NbNiSi2Ge2 (C2): reaching a set lattice parameter b by adjusting pressure

The aim of this search is the pressure that brings the lattice parameter b of NbNiSi2Ge2 (C2) to 8.09 Å within 0.02 Å. All runs use PET-OMAD-S in UPET. I have set up calculations at 0, 5, 10 and 20 GPa only. Settings between these values are not possible.

I started at 0 GPa, which gives 8.33 Å. The value so far was too high. Since pressure usually shortens the lattice parameters, I moved to 10 GPa, on the side this points to, and obtained 8.09 Å. This result lies within the tolerance, and I ended the search at this point.